Which of 11 crystals that contain strontium has a Young's modulus of 224.2 GPa, within 9.0 GPa? To answer this, the Young's modulus of one candidate after another is calculated with MACE-MPA-0 in MACE 0.3.16.

The table below gives the volume per atom of each candidate, taken from earlier calculations.

| candidate | volume per atom (Å³) |
|---|---|
| Sr2TiGeO6 (Fm-3m) | 11.759 |
| Sr2FeNiO6 (P4/mmm) | 11.958 |
| SrMgO4 (P2_1/c) | 12.540 |
| BaSrTi2O6 (Fm-3m) | 12.699 |
| SrZn2SbAs (P3m1) | 25.466 |
| BaSrZrSnO6 (P4_2/mmc) | 14.683 |
| BaSrTiRuO6 (P4/nmm) | 12.884 |
| Sr3HfTi2O9 (P-3m1) | 12.886 |
| SrSi2 (P6/mmm) | 22.955 |
| SrGe2PbO6 (P4/mmm) | 11.743 |
| SrCaHf2O6 (P4/mmm) | 14.001 |

Earlier results for crystals that contain strontium show that those with a larger volume per atom mostly have a lower Young's modulus. This trend guides the choice of the next candidate.

The first candidate is SrSi2, and its Young's modulus comes out as 46.0 GPa.

The result lies below the target, so the next choice is Sr3HfTi2O9, with a smaller volume per atom of 12.886 Å³. This gives 251.6 GPa.

Joining the last two results with a straight line points to a volume per atom of about 14.228 Å³. Among those still untried, SrCaHf2O6 (14.001 Å³) is nearest, and its result is 226.9 GPa.

That value is close enough to the target of 224.2 GPa, so this crystal is the one sought.